Here is how I searched the 13 crystals that contain cobalt for one with a formation energy of -0.195 eV/atom, to within 0.030 eV/atom. Each formation energy was calculated separately with PBEsol in GPAW 26.7.0. The table below lists the mean atomic mass of each candidate, which was already known.

| candidate | mean atomic mass (u) |
|---|---|
| MnCo3Si3Pb (R3) | 65.4 |
| VCo2MoSi2 (Pmn2_1) | 53.5 |
| Al5CoNi2Ru (Pmm2) | 45.8 |
| Cr2FeCoO6 (R3) | 31.5 |
| Co2SiGe (Pmn2_1) | 54.6 |
| CoSi (P4/mmm) | 43.5 |
| VCoSi4 (R-3m) | 37.0 |
| AlCoNiRh (I-4m2) | 61.9 |
| NbCo2Ag (Pm-3m) | 79.7 |
| Co2P (antifluorite) | 49.6 |
| MnCo6Pt (Fm-3m) | 75.5 |
| MnCo3 (P4/mmm) | 57.9 |
| Al3CoNi2 (P2_1/m) | 42.9 |

Earlier results for crystals that contain cobalt show that those with a higher mean atomic mass mostly have a higher formation energy, and I used this to guide the choice.

I started with Co2SiGe, whose formation energy came out at -0.432 eV/atom. That is too low, so next I took a crystal with a higher mean atomic mass: AlCoNiRh, whose mean atomic mass is 61.9 u. It gave -0.338 eV/atom. On a straight line through the previous two points the target falls at a mean atomic mass of about 73.0 u. Taking the nearest candidate left, MnCo6Pt (75.5 u), gave 0.052 eV/atom. The last two results, joined by a straight line, point to a mean atomic mass of about 66.9 u. Among the remaining crystals MnCo3Si3Pb is closest, with 65.4 u, and it gave -0.187 eV/atom. This is therefore the crystal the search was meant to find, reached after four runs.